# Finding the biaxial strain in the (001) plane at which ScN (rock salt) reaches a target density

At which biaxial strain in the (001) plane does the density of ScN (rock salt) reach 4.56 g/cm³, within 0.01 g/cm³? This section answers the question with PBEsol calculations in Quantum ESPRESSO. Calculations are available only at -2.25, -1.5, -0.75 and 0 %.

Beginning at 0 %, the calculation returns 4.40 g/cm³. So far the value is too low. It is known that stretching a crystal usually lowers its density. The next run accordingly used -0.75 % and obtained 4.45 g/cm³. A straight line through the last two runs reaches the target at about -2.40 %. The nearest available setting is -2.25 %, which gives 4.55 g/cm³. The target of 4.56 g/cm³ is met at -2.25 %, where the value is 4.55 g/cm³. The search required three runs.